Pressure needed for a given Fermi velocity of AlRh (CsCl type)

For AlRh (CsCl type), the pressure is adjusted until the Fermi velocity comes to 6.5 ×10⁵ m/s, within 0.1 ×10⁵ m/s. The Fermi velocity is calculated with r2SCAN in VASP. Runs are available only at 0, 5, 10 and 15 GPa.

The first run, at 0 GPa, gives 6.1 ×10⁵ m/s. The starting setting was the most extreme one available. Its value fell short of the target. Settings on the far side do not exist, so the search moved the other way. With 10 GPa, the value is 6.5 ×10⁵ m/s. No further runs are needed. The tolerance is met.